Calculations with MACE-MPA-0+D3(BJ), performed in MACE, are used to determine the strain along [1-100] under uniaxial stress at which the volume per atom of Ga2TeSe (P-3m1) equals 26.963 Å³ to within 0.020 Å³. Calculations are available only at the following settings: -1.5, -0.75, 0, +0.75 and +1.5 %.

The search begins at 0 %, where the result is 27.026 Å³. The result up to this point is too high. Given that stretching a crystal usually gives it more volume, the setting -0.75 % is examined next. It gives 26.919 Å³. The settings -0.75 % and 0 % are neighbours, and the target of 26.963 Å³ lies between their results, but neither result is within the tolerance. The closer of the two is -0.75 %, with 26.919 Å³. A linear interpolation between them reaches the target at about -0.44 %.